Which of 9 crystals that contain iron has a density of 9.77 g/cm³, within 0.30 g/cm³? To answer this, candidates are calculated one after another with MACE-MPA-0 in MACE. For every candidate, the mean atomic mass is known beforehand, as shown below.

| candidate | structure | mean atomic mass (u) |
|---|---|---|
| FePd | P4/mmm | 81 |
| Y2Fe5Ni5 | Amm2 | 63 |
| Fe3Ir3AsP2 | Pm | 98 |
| VFeSi2 | P2_1 | 41 |
| Rb4FeSbCl12 | P4/mmm | 52 |
| MnFePdPt | P4mm | 103 |
| FeAuIr6 | P4/mmm | 176 |
| FeCo9 | P-6m2 | 59 |
| MnFe2Si | R-3m | 49 |

Earlier results for crystals that contain iron show that those with a higher mean atomic mass mostly have a higher density. This was used to guide the choice of the next candidate. The first calculation, for Y2Fe5Ni5, gives 7.24 g/cm³. Because this is too low, we move to a higher mean atomic mass and calculate FePd, whose mean atomic mass is 81 u. This gives 9.61 g/cm³. This crystal is therefore the one the search was looking for.